We want the pressure at which HfTi2NbSi4 (Pmmm) has a lattice parameter b of 4.433 Å, within 0.006 Å. To find it, runs are made with PBE in the unnamed code. Calculations can be run only at the following settings: 0, 2, 4 and 6 GPa.

At 0 GPa, the starting point, the result is 4.553 Å. So far the result is too high. Given that pressure usually shortens the lattice parameters, the setting on the side indicated is 2 GPa, and it yields 4.509 Å. Drawing a straight line through the last two results, we expect the target at about 5.5 GPa. The nearest setting we can use is 6 GPa. It gives 4.430 Å. The value lies inside the tolerance, so the search finishes with three runs.